The aim of this part of the work was to locate the biaxial strain in the (010) plane for which the mean nearest-neighbour distance of MgGeO3 (Cmcm) equals 1.9434 Å within a tolerance of 0.0020 Å. The calculations were carried out with vdW-DF-cx in SIESTA 5.4.2. Since runs are possible only at -2, -1, 0, +1 and +2 %, the answer is restricted to these values.

The first calculation, at +2 %, gives 1.9763 Å.

It is known that stretching a crystal usually moves its atoms apart. As the current result was too high, this pointed to 0 % as the next setting, and the run there gave 1.9597 Å.

A straight line through the last two results reaches the target at about -2.0 %. The nearest available setting is -2 %, which gives 1.9435 Å.

With 1.9435 Å at -2 %, the target is met, and the search was completed in three runs.

For completeness, every run discussed in this section is collected in the following table, arranged in the order in which it was carried out.

| strain (%) | mean nearest-neighbour distance (Å) |
|---|---|
| 2 | 1.9763 |
| 0 | 1.9597 |
| -2 | 1.9435 |